**A search among crystals of three elements for a crystal with a given mean nearest-neighbour distance**

The mean nearest-neighbour distance of 10 crystals of three elements is to be calculated with SevenNet-0 in SevenNet 0.13.0, one candidate at a time, until one meets 2.19 Å within 0.03 Å. The table below gives the known mean atomic mass of each candidate.

| candidate | structure | mean atomic mass (u) |
|---|---|---|
| CsMn2P2 | I4/mmm | 61 |
| Cd4Se3S | P-43m | 90 |
| FeNiPt | P3m1 | 103 |
| ScInN2 | Pmn2_1 | 47 |
| CaTi4O8 | R-3m | 28 |
| TiSn3O6 | P4/mmm | 50 |
| SiP2O7 | P6_3/m | 20 |
| TiAl3O6 | R3 | 22 |
| Ge2N2O | Cc | 38 |
| MnZnTe2 | R3m | 94 |

Previous results for crystals of three elements suggest that their mean nearest-neighbour distance mostly rises with the mean atomic mass, being larger where the mean atomic mass is higher. This relation guided which candidates were tried. The search starts with MnZnTe2, for which the mean nearest-neighbour distance is 2.71 Å. Since the result lies above the target, we turn to a crystal with a lower mean atomic mass, namely TiSn3O6 (50 u), which yields 2.15 Å. To raise the result, we choose a crystal with a higher mean atomic mass, CsMn2P2 at 61 u, which gives 2.56 Å. The guiding rule, applied to the results gathered so far, narrows the mean atomic mass of the wanted crystal to the range from 50 u to 61 u. None of the candidates left to try falls within it, so the screening stops short of its aim, the nearest value being the 2.15 Å found for TiSn3O6.